## Share of Si replaced by Ge as a control parameter for the band gap of CdSiAsP (Cc)

This section describes a search for the share of Si replaced by Ge that brings the band gap of CdSiAsP (Cc) to 1.287 eV, with a tolerance of 0.030 eV. All runs use LAK in VASP. The crystal structures used here had been relaxed beforehand with HSE06. Runs are restricted to the settings 0, 25, 50, 75 and 100 %.

The search is started at 50 %, where 1.580 eV is found. The value obtained so far lies above the target. To determine the direction in which to proceed, a run at 25 % is added, and 1.720 eV is obtained. Moving in the opposite direction, a run at 75 % is made, giving 1.292 eV. With this result inside the tolerance, the search is complete after three runs.

The runs are summarized in the following table in chronological order.

```
share replaced (%)	band gap (eV)
50	1.580
25	1.720
75	1.292
```